**Matching a target net spin moment per atom within crystals of space group P-4m2**

I search 9 crystals of space group P-4m2 for a net spin moment per atom of 1.27 μB ± 0.03 μB, calculating one candidate after another with TPSS in VASP. The crystal structures were relaxed beforehand with PBEsol.

Known densities of states near the Fermi level from earlier calculations, one per candidate:

| candidate | DOS within 0.2 eV of the Fermi level (states/eV per atom) |
|---|---|
| CrAl2FeGe2 | 0.383 |
| MnCo3Ni3Pt | 1.294 |
| Co3Cu3Pt2 | 1.039 |
| MnFeNi3Pd3 | 0.652 |
| FeCo3Ni3Pt | 1.043 |
| HfVS4 | 0.540 |
| Co3Ni3PtW | 0.929 |
| MnFeNi3Ir3 | 1.008 |
| Co3Ni3CuPt | 1.046 |

For crystals of space group P-4m2, earlier results show density of states near the Fermi level and net spin moment per atom mostly rising together: a higher density of states near the Fermi level usually means a larger net spin moment per atom. I pick candidates accordingly. Starting with Co3Cu3Pt2, I obtain 0.77 μB. Since the value falls short, I move to a higher density of states near the Fermi level and choose MnCo3Ni3Pt (1.294 states/eV per atom). The result is 1.25 μB. That puts it within the tolerance of the target, so this is the crystal sought, found after two runs.